Which of the crystals that contain aluminium meets a set band gap

The goal is a band gap of 0.93 eV, within 0.10 eV, among 16 crystals that contain aluminium. Each candidate is calculated in turn, using revPBE in GPAW. Structural relaxation was done separately, with r2SCAN.

Known values of mean atomic mass for all candidates:

| candidate | structure | mean atomic mass (u) |
|---|---|---|
| Al8In2As5P5 | Cm | 48.7 |
| Al2BN3 | P3m1 | 17.8 |
| Al3As2P | I-4m2 | 43.6 |
| AlIn2P3 | Imm2 | 58.3 |
| ScAlCu2O4 | C2/m | 32.9 |
| Hf2TaAlO8 | I-4 | 57.7 |
| AlGaIn2As4 | Cm | 78.3 |
| AlIn2N3 | Imm2 | 49.8 |
| AlIn2As3 | Imm2 | 80.2 |
| GaAlAs2 | R3m | 61.6 |
| Sr4AlGa3Si4H4 | P3m1 | 43.9 |
| AlCuO2 | R-3m | 30.6 |
| SrAlSiH | P3m1 | 35.9 |
| AlCu3Ag4 | Pmm2 | 81.1 |
| Al5SbAs3P | Cm | 51.2 |
| Al3AsSe3 | R3m | 56.1 |

Among crystals that contain aluminium, a higher mean atomic mass has mostly gone with a smaller band gap in earlier results, and the search uses this as a guide.

For AlIn2P3, the first candidate, the result is 1.44 eV. The value lies above the target. Next is GaAlAs2, whose mean atomic mass of 61.6 u is higher, and it gives 1.00 eV. GaAlAs2 meets the target with 1.00 eV, after two runs.